### Finding the biaxial strain in the (001) plane that gives ZrTi3Si4 (Cc) a chosen density

Which biaxial strain in the (001) plane gives ZrTi3Si4 (Cc) a density of 4.57 g/cm³, within 0.01 g/cm³? To find out, we calculate the density with PET-MAD-S 1.6 in UPET at several settings. The choice is restricted to -0.75, 0, +0.75 and +1.5 %, since these are the only settings at which a run can be made.

The search opens with a run at +1.5 %, which gives 4.52 g/cm³. So far the value is too low. Physics gives a clear hint here: stretching a crystal usually lowers its density. Following that hint, we move to +0.75 % and obtain 4.57 g/cm³. That is close enough to the target of 4.57 g/cm³, so we stop.